The question is which of 11 crystals that contain molybdenum has a formation energy of -0.93 eV/atom, within 0.01 eV/atom. The formation energy is calculated with PET-OMat-S+D3(BJ) in UPET 0.3.1, one candidate at a time.

The table below lists the mean nearest-neighbour distance of every candidate, taken from earlier calculations.

| candidate | structure | mean nearest-neighbour distance (Å) |
|---|---|---|
| Mo2SeS3 | Pm | 2.4168 |
| Mo2Se3S | P-6m2 | 2.4941 |
| Mo2TeSe2S | Pm | 2.5166 |
| W3MoTe2SeS5 | Pm | 2.4646 |
| WMoSe4 | C2/m | 2.5296 |
| MoSe2 | P6_3/mmc | 2.5255 |
| Mo4Te3Se4S | P3m1 | 2.5577 |
| MoTeSe | P3m1 | 2.6090 |
| MoTeSe | Cm | 2.5922 |
| MoTeSe | R3m | 2.5945 |
| WMoTeS3 | Pm | 2.4508 |

Within crystals that contain molybdenum, those with a larger mean nearest-neighbour distance have mostly shown a higher formation energy in earlier results, and the selection follows this rule. Calculation starts with MoTeSe (R3m), whose formation energy comes out at -0.46 eV/atom. This is too high, so a crystal with a smaller mean nearest-neighbour distance is next: Mo2SeS3, with 2.4168 Å. It gives -0.93 eV/atom. With this result the crystal sought is found, and no further candidates are examined.